## The volume per atom of crystals of three elements and the selection of a candidate

The search covered 13 crystals of three elements, and the aim was a volume per atom of 21.83 Å³, within 0.50 Å³. The volume per atom was obtained for each candidate in turn with PBE in VASP. The values of the mean atomic mass, known in advance for each candidate, are collected below.

| candidate | mean atomic mass (u) |
|---|---|
| Mn11Rh3Ir (Fm-3m) | 73.7 |
| Ti2PN (P4/mmm) | 35.2 |
| MgCd5Te6 (C2/m) | 112.7 |
| Fe8Co5Ni3 (P2/m) | 57.3 |
| Al4InPb (P2/m) | 71.7 |
| Zn2TeSe (R-3m) | 84.3 |
| Li6CS (P-6m2) | 10.7 |
| Li6BrF5 (P2/m) | 18.0 |
| CaNiSb (I4_1md) | 73.5 |
| Mg3TeO2 (P-3m1) | 38.8 |
| Fe2Co3Ni3 (P-4m2) | 58.1 |
| SrCuO2 (P4/mmm) | 45.8 |
| Mg4HfN4 (P-43m) | 36.9 |

Among crystals of three elements, a higher mean atomic mass had mostly gone with a larger volume per atom in earlier results. The choice of candidates followed this trend.

Starting with Ti2PN, the calculation gave 12.70 Å³. As the value was below the target, Zn2TeSe was calculated next, having a higher mean atomic mass, 84.3 u. It gave 21.67 Å³. It was thus the crystal that had been looked for, with a result matching the target of 21.83 Å³.